Search over share of In replaced by Al for a wanted band gap of In2O3 (C2/m)

The question was at which share of In replaced by Al the band gap of In2O3 (C2/m) reaches 2.352 eV, within 0.200 eV. It was answered by calculations with PBE in Quantum ESPRESSO. Calculations are restricted to the settings 0, 25, 50, 75 and 100 %, and no others can be run.

The first run, at 100 %, gave 4.474 eV.
Since the first run already used an extreme setting and its value came out too high, the search could only continue in one direction. The next run was made at 50 %, which gave 2.334 eV.
This lies within the tolerance, and the search was stopped after two runs.